The question is which biaxial strain in the (110) plane brings the band gap of MgZnO2 (P4/mmm) to 1.52 eV, within 0.01 eV. Calculations with WC in Quantum ESPRESSO 7.5 answer it. Runs are possible only at 0, +0.8, +1.6 and +2.4 %.

Run one is at 0 %. It gives 1.55 eV. The first setting lay at the edge of the range. The resulting value was too high. The search could only continue in one direction. It continued with +1.6 %. The value there is 1.45 eV. Fitting a straight line to the last two points puts the target at about +0.48 %. The run at +0.8 %, the nearest option, gives 1.51 eV. This is within the tolerance. The search ends.

For reference, each run from the steps above is listed here in sequence.

```
strain (%)  band gap (eV)
0                    1.55
1.6                  1.45
0.8                  1.51
```